For MoS2 (R3m), the pressure is sought at which the volume per atom comes to 16.53 Å³, with a tolerance of 0.03 Å³. Each run uses LDA as implemented in CP2K 2026.2. The available runs are restricted to the settings 0, 0.5, 1 and 2 GPa.

At 0 GPa, the first run yields 16.83 Å³. The last value was too high. Because pressure lowers the volume per atom, the search continued at 0.5 GPa, where the value is 16.68 Å³. The last two results, joined by a straight line, reach the target at roughly 1.00 GPa. At 1 GPa, the nearest available setting, the result is 16.55 Å³. The value is within the tolerance of the target, so the search stops here, after three runs in total.

The following table summarises every run in the order in which it was carried out.

| pressure (GPa) | volume per atom (Å³) |
|---|---|
| 0 | 16.83 |
| 0.5 | 16.68 |
| 1 | 16.55 |